Calculations with PBEsol in VASP are used to find the biaxial strain in the (11-20) plane at which the volume per atom of HgZnTe2 (R3m) equals 31.97 Å³ within 0.05 Å³. Runs are restricted to -1, 0, +1 and +2 %, and the search is confined to these settings.

At 0 %, the first calculation gives 31.23 Å³. It is known that stretching a crystal usually gives it more volume. Because the current value is too low, the next run used +1 % and obtained 31.59 Å³. Drawing a straight line through the last two results puts the target near +2.1 %. The run at +2 %, the nearest setting, gives 31.96 Å³. That result is within the tolerance, and the search stops after three runs.

Taken together, the runs form the sequence shown in the table below, from first to last.

\begin{tabular}{lr}
\hline
strain (\%) & volume per atom (Å³) \\
\hline
0 & 31.23 \\
1 & 31.59 \\
2 & 31.96 \\
\hline
\end{tabular}